The aim is to locate the share of Br replaced by Cl for which the maximum zone-centre vibration frequency of Cs2InAgBr6 (Fm-3m) comes to 170.16 cm⁻¹ within 5.00 cm⁻¹, using PBEsol in VASP 6.6.1. The choice is restricted to 0, 16.7, 66.7, 83.3 and 100 %, since those are the only settings at which runs can be made.

Starting at 66.7 %, the calculation yields 243.89 cm⁻¹. That is too high, and since a single run does not show which way to go, a second run was made at 83.3 %, giving 265.05 cm⁻¹. A straight line through the last two runs reaches the target at about 9 %. The nearest available setting is 16.7 %, which gives 223.40 cm⁻¹. Continuing in the same direction to 0 %, since the previous step did not go far enough, gives 169.49 cm⁻¹. That is within the tolerance of the target, so the search stops here.